Screening crystals of 5 elements for a target band gap

We looked for a crystal with a band gap of 1.62 eV, within 0.20 eV, among 14 crystals of 5 elements. Each candidate was calculated in turn with PBEsol0 in VASP 6.6.1. The crystal structures had been relaxed beforehand with PBE. Already known for all candidates was the mean atomic mass, as shown in the following table.

```
candidate       structure  mean atomic mass (u)
Al4In2Sb4AsP         P3m1                  77.5
Al3Ga3Sb3As2P        P31c                  69.7
AlGaIn6Sb4As4          Pm                  98.3
Al3Ga3In2As6N2         C2                  62.3
Al5GaIn2As6N2          Cm                  57.0
BaSr3Sc2Nb2O12       P4mm                  43.4
Ba3SrSc2Nb2O12       P4mm                  48.4
SrZrTiPbO6             Pm                  53.0
Sc2GaInCd2C4        I-42m                  54.7
Hf4As2BrClO4           P1                  86.9
KNaLi2I2Cl2           R3m                  50.1
BaSrScNbO6         P4/nmm                  45.9
BaNaAgSnSe4            C2                  87.8
Sn2Pb4TeSeS4         Amm2                 116.8
```

Earlier results for crystals of 5 elements had shown that those with a higher mean atomic mass mostly had a smaller band gap, and this guided the choice.

The search began with BaSr3Sc2Nb2O12, which gave 2.79 eV.

As the value was above the target, Al3Ga3In2As6N2 was calculated next, having a higher mean atomic mass, 62.3 u. It gave 0.00 eV.

A straight line through the two most recent results met the target at a mean atomic mass of about 51.3 u. Since KNaLi2I2Cl2 came nearest with 50.1 u, it was taken next and gave 5.00 eV.

A linear estimate from the last two results placed the target near a mean atomic mass of 58.3 u. The closest remaining candidate was Al5GaIn2As6N2, with 57.0 u, which gave 1.16 eV.

By a linear estimate through the last two results, the target lay at a mean atomic mass of about 56.2 u. Of those not yet calculated, Sc2GaInCd2C4, at 54.7 u, came closest. It gave 1.71 eV.

The calculation for Sc2GaInCd2C4 gave 1.71 eV, which met the target. In all, five runs had been made.